Goal: the pressure where PbClF (P4/nmm)'s mean nearest-neighbour distance comes to 2.6855 Å, within 0.0030 Å. Calculations are done with PBEsol in CP2K. The available settings are 0, 2, 4 and 6 GPa, and no others.

We begin at 0 GPa and get 2.7310 Å. The result is too high. Recall that pressure usually brings the atoms closer together. We therefore try 2 GPa and get 2.7066 Å.

A linear estimate from the last two runs gives about 3.7 GPa. The closest setting we can use is 4 GPa. The result is 2.6851 Å. This meets the target 2.6855 Å. No further runs are needed.